Using the biaxial strain in the (001) plane to reach a given density for LaAlO3 (cubic perovskite)

Using VASP with LDA, we search for the biaxial strain in the (001) plane at which the density of LaAlO3 (cubic perovskite) equals 6.700 g/cm³ within 0.010 g/cm³. Calculations are possible at -0.8, 0, +0.8 and +1.6 %, but not at any setting in between.

A first run at +1.6 % yields 6.635 g/cm³.
At this stage the value is too low. We know that stretching a crystal usually lowers its density, so we move to +0.8 % and obtain 6.704 g/cm³.
That is within the tolerance, so the search finishes after two runs.